Target: an elastic constant C44 of 28.2 GPa, within 5.0 GPa. Candidates: 9 crystals of three elements. Each is calculated in turn with r2SCAN in the unnamed code. For each candidate, the volume per atom was calculated earlier. The table below collects these values.

<table>
<tr><th>candidate</th><th>structure</th><th>volume per atom (Å³)</th></tr>
<tr><td>BaTiO3</td><td>R3m</td><td>13.0</td></tr>
<tr><td>LiTaO3</td><td>cubic perovskite</td><td>12.1</td></tr>
<tr><td>CaGeO3</td><td>cubic perovskite</td><td>10.4</td></tr>
<tr><td>BaGeO3</td><td>cubic perovskite</td><td>12.0</td></tr>
<tr><td>KGdTe2</td><td>R-3m</td><td>36.3</td></tr>
<tr><td>CdSbO3</td><td>R3</td><td>13.5</td></tr>
<tr><td>Ga3AsN2</td><td>I-4m2</td><td>14.6</td></tr>
<tr><td>Li2HfF6</td><td>P-31m</td><td>10.9</td></tr>
<tr><td>GaIn6As7</td><td>R3</td><td>27.6</td></tr>
</table>

Earlier results for crystals of three elements show a trend. Those with a larger volume per atom mostly have a lower elastic constant C44. This guides the choice of candidates.

The first candidate is Ga3AsN2. Its elastic constant C44 comes out as 89.9 GPa.

The value lies above the target. So the next candidate should have a larger volume per atom. GaIn6As7 is chosen, at 27.6 Å³. Its result is 27.1 GPa.

This is the crystal looked for. The search concludes.